To find where the band gap of Al4AsP3 (R3m) equals 1.03 eV within 0.02 eV, we vary the strain along [1-100] under uniaxial stress and calculate each setting with PBE in CP2K 2026.2. We compute this quantity only at -3, -2, -1 and 0 %.

We start at 0 % and obtain 1.39 eV. Because the first run sits at an extreme setting and its value exceeds the target, every remaining candidate lies on one side. The next run uses -2 % and yields 1.15 eV. Drawing a straight line through the two latest results places the target at about -3.0 %. At the nearest setting, -3 %, we find 1.02 eV. This result lies within the tolerance, and the search ends.